## Screening crystals that contain nitrogen for a target density

Target: a density of 2.840 g/cm³, within 0.200 g/cm³. Candidates: 11 crystals that contain nitrogen. Method: PBE+D3(BJ) in SIESTA 5.4.2, one candidate per run. The known mean atomic masses of the candidates are as follows.

```
candidate	mean atomic mass (u)
AlGa3In2N6 (P3m1)	45.8
AlGa2N3 (R3)	34.7
In2AsN (Pmn2_1)	79.6
InAlN2 (Cm)	42.5
MgSnN2 (R3m)	42.8
InAuIN (I2_12_12_1)	113.2
B3PN2 (Imm2)	15.2
LuCuIN (P3m1)	94.9
Si2N2O (Cmc2_1)	20.0
In2IN (R3m)	92.6
AlB3N4 (Imm2)	14.4
```

In earlier results for crystals that contain nitrogen, a higher density mostly comes with a higher mean atomic mass. Candidates are chosen with this in mind.

1. The search begins with LuCuIN, which gives 7.903 g/cm³.
2. Since the value is too high, we try AlB3N4. Its mean atomic mass of 14.4 u is lower. The result is 2.413 g/cm³.
3. A linear estimate from the last two results points to a mean atomic mass near 20.7 u. The closest remaining candidate is Si2N2O (20.0 u). Its result is 2.835 g/cm³.

The tolerance is met. The search is complete after three runs.